The problem is to find which of 10 crystals that contain iron has a density of 6.3 g/cm³, within 0.2 g/cm³. The density is calculated with MACE-MPA-0 in MACE, for one candidate at a time. The table below gives the mean atomic mass of every candidate, which is known beforehand.

| candidate | structure | mean atomic mass (u) |
|---|---|---|
| FeNiC2O6 | R-3 | 23.46 |
| TiFe2BiO6 | R3 | 46.45 |
| MnFeS2O8 | Amm2 | 25.24 |
| AlFeMo | I4mm | 59.59 |
| LaScFeBiO6 | R3 | 54.47 |
| Fe2CuPtB4 | Pm | 51.69 |
| In2Fe9GeC3 | P-3m1 | 56.06 |
| FeNi | CsCl type | 57.27 |
| TiFeSb | half-Heusler | 75.16 |
| FeCu7 | Fm-3m | 62.58 |

Since earlier results for crystals that contain iron show that a higher mean atomic mass mostly accompanies a higher density, we let the mean atomic mass guide the choice. The search starts at In2Fe9GeC3, whose calculated density is 8.2 g/cm³. The value lies above the target, which points to a crystal with a lower mean atomic mass. For TiFe2BiO6, with 46.45 u, the result is 6.3 g/cm³. This crystal is therefore the one sought, and the search ends here.